**Reaching a chosen lattice parameter a in HfNb4N5 (Immm) by adjusting pressure**

Our aim is to tune the pressure until the lattice parameter a of HfNb4N5 (Immm) equals 3.102 Å within 0.003 Å, with every step computed using CHGNet 0.3.0 in the chgnet package. The settings available for the runs are limited to 0, 5, 10 and 15 GPa.

The first run, at 0 GPa, gives 3.121 Å.

The result up to this point is too high. It is known that pressure usually shortens the lattice parameters, so the setting has to be shifted accordingly, and with 10 GPa the calculation gives 3.088 Å.

The linear estimate based on the two most recent runs is about 5.8 GPa. Since 5 GPa is the nearest setting available, we calculate there and find 3.102 Å.

That is within the tolerance around the target of 3.102 Å, which brings the search to an end.